Goal: a longitudinal speed of sound of 3.54 km/s, with a tolerance of 0.20 km/s. Candidates: 13 crystals that contain zinc. Method: PET-OMat-S in UPET, one crystal per run. Candidates and their mean nearest-neighbour distance, from earlier calculations:

```
candidate           mean nearest-neighbour distance (Å)
ZnHg5Se5S (Pm)                                   2.6136
Ti2ZnNiO6 (R3)                                   1.9167
MgZnCd2Se4 (P1)                                  2.5644
La2ZnAg (P4/mmm)                                 3.2629
ZnFeCuMo (P4mm)                                  2.5939
ZnCo (NiAs type)                                 2.5709
MgZnCd2S4 (I-4)                                  2.4322
ZnCd7Te8 (P3m1)                                  2.8317
ZnCdW2O8 (P2)                                    1.9345
Zn3SeS2 (P3m1)                                   2.3764
Mg3ZnSi2Ge2N8 (P1)                               1.8629
Zn4TeSe2S (Cm)                                   2.4450
Zn3HgTe2SeS (Cm)                                 2.5109
```

For crystals that contain zinc, a larger mean nearest-neighbour distance has mostly come with a lower longitudinal speed of sound in earlier results, and the choice uses this. The first candidate is ZnCd7Te8. Its longitudinal speed of sound comes out as 3.08 km/s. To bring the value up, the next candidate has a smaller mean nearest-neighbour distance: ZnHg5Se5S (2.6136 Å). It returns 3.00 km/s. The result for ZnHg5Se5S moved away from the target, against the rule of thumb. Mean nearest-neighbour distance is not all that counts. To bring the value up, the next candidate has a smaller mean nearest-neighbour distance: Zn3HgTe2SeS (2.5109 Å). It returns 3.55 km/s. That matches 3.54 km/s within the tolerance, so this is the crystal.